Searching among films that contain sodium for a crystal with a chosen electron affinity

Which of 13 films that contain sodium has an electron affinity of 3.607 eV, to within 0.100 eV? The electron affinity is calculated for one candidate after another with HSE06@PBE in GPAW 26.7.0. All structures come from an earlier relaxation with PBEsol.

Each candidate's band gap, taken from earlier calculations, appears in the following table.

| candidate | crystal structure | film | band gap (eV) |
|---|---|---|---|
| BaNaBi(10-10) | P-62m | 14.8 Å | 0.8 |
| Na2CdCl4(010) | Pbam | 5.9 Å | 5.3 |
| NaLi2H3(10-10) | P-3m1 | 7.9 Å | 3.0 |
| Na3YCl6(11-20) | R-3 | 14.1 Å | 6.1 |
| Na3AsS4(001) | I-43m | 17.5 Å | 2.7 |
| NaLiCl2(11-20) | R-3m | 9.4 Å | 5.9 |
| NaBiSe2(11-20) | R3m | 7.4 Å | 2.2 |
| KNaF2(11-20) | R-3m | 8.7 Å | 6.8 |
| Na2CdSnS4(001) | I-42m | 13.1 Å | 1.6 |
| NaInTeSe(100) | C2/m | 8.0 Å | 2.6 |
| RbNaLi2O2(100) | Pmn2_1 | 5.2 Å | 2.7 |
| NaZnF3(001) | Pnma | 10.8 Å | 6.2 |
| KNaCl2(110) | – | 9 Å, Na at the surface | 5.4 |

Guiding the choice is a rule from earlier results for films that contain sodium: as band gap rises, electron affinity mostly falls. The first candidate is Na2CdSnS4(001), with an electron affinity of 5.280 eV. Too high. Next is Na2CdCl4(010), whose band gap of 5.3 eV is larger, with a result of 2.623 eV. Since the result is too low, NaLi2H3(10-10) is chosen next for its smaller band gap of 3.0 eV, and it gives 1.234 eV. That is further from the target than before, so the band gap of NaLi2H3(10-10) did not predict it well. The search continues. Since the result is too low, NaInTeSe(100) is chosen next for its smaller band gap of 2.6 eV, and it gives 3.661 eV. Being within the tolerance, this crystal concludes the search.